**Tuning the minimum direct gap of CuH4C5SN3 (P2_1) by pressure**

The question is which pressure brings the minimum direct gap of CuH4C5SN3 (P2_1) to 1.467 eV, with a tolerance of 0.006 eV. It is answered with r2SCAN+D3(BJ) calculations in VASP 6.6.1. The available settings are limited to 0, 2, 4 and 6 GPa.

At 6 GPa, the first calculation gives 1.345 eV. Starting from an extreme setting gave a value that is too low. That leaves settings on one side only, and the next run, with 4 GPa, gives 1.377 eV.

Fitting a straight line to the last two results puts the target near -1.6 GPa. The run is made at 0 GPa, the nearest available setting, giving 1.470 eV. This is within the tolerance, and the search ends here.